## Finding the biaxial strain in the (010) plane that gives YSc6N7 (C2/m) a chosen strain normal to the plane

We want the biaxial strain in the (010) plane that brings the strain normal to the plane of YSc6N7 (C2/m) to 0.9 %, to within 0.1 %. Calculations with MACE-MPA-0+D3(BJ) in MACE 0.3.16 are used to find it. The workflow can run calculations only at -2, -1, +1 and +2 %.

The first run, at −1 %, gives 0.4 %.

The current value is too low. Since a crystal that is stretched in a plane usually gets thinner across it, the next setting has to lie on the side that corrects this, which is −2 %. It gives 0.9 %. The result is within the tolerance, which ends the search.